At which biaxial strain in the (001) plane does the Fermi velocity of ZrCd2 (I4/mmm) reach 4.924 ×10⁵ m/s, within 0.040 ×10⁵ m/s? Runs with revTPSS in VASP 6.6.1 answer this. Geometries come from a prior relaxation with PBEsol. Only the settings -3, -1.5, 0, +1.5 and +3 % are available for calculation, and no values in between can be run.

At 0 %, the first calculation gives 5.465 ×10⁵ m/s. Since the result is too high and a single run says nothing about direction, -3 % is tried next. The result is 5.679 ×10⁵ m/s. That moved away from the target. The next run is on the other side, at +3 %, and gives 4.907 ×10⁵ m/s. This is within the tolerance. The search is complete after three runs. Exactly 4.924 ×10⁵ m/s would fall near +2.91 %, interpolated from the runs.